Aim: find the share of Ti replaced by Zr at which TiSi (Cmmm) has a lattice parameter a of 3.641 Å (tolerance 0.004 Å). Method: PET-MAD-S 1.6, run in UPET. Only 0, 6.25, 12.5 and 25 % can be run, and nothing else is available.

Run 1, at 0 %, gives 3.604 Å. A value below the target at the end of the range leaves only one direction open. The run with 6.25 % comes next and gives 3.640 Å. This is close enough to 3.641 Å, so the search ends here, after two runs.